The question is which biaxial strain in the (001) plane brings the minimum direct gap of ZrHfO4 (P-4m2) to 5.6 eV, within 0.1 eV. Calculations with HSE06@PBE in GPAW 26.7.0 answer it. The geometries are PBE-relaxed. The set of possible settings is limited to 0, +1.2, +2.4 and +3.6 %.

The first run, at 0 %, gives 6.3 eV.

The first setting lay at the edge of the range. The resulting value was too high. The search could only continue in one direction. It continued with +2.4 %. The value there is 5.9 eV.

A straight line through the last two runs reaches the target near +4.2 %. The nearest available setting is +3.6 %. It gives 5.6 eV.

This matches the target within the tolerance. The search ends here.